### Search over the strain along [010] under uniaxial stress for a specified volume per atom in Li3FeN2 (Ibam)

Target: a volume per atom of 8.551 Å³ for Li3FeN2 (Ibam), within 0.007 Å³. The setting varied is strain along [010] under uniaxial stress, and each run is carried out with PBEsol in VASP 6.6.1. No intermediate settings are available, as runs are limited to -1, -0.5, 0, +0.5 and +1 %.

The first run, at 0 %, gives 8.585 Å³. Because stretching a crystal usually gives it more volume and the current value is too high, the workflow selects −0.5 % as the next setting. It returns 8.548 Å³. This lies within the tolerance, so the search ends.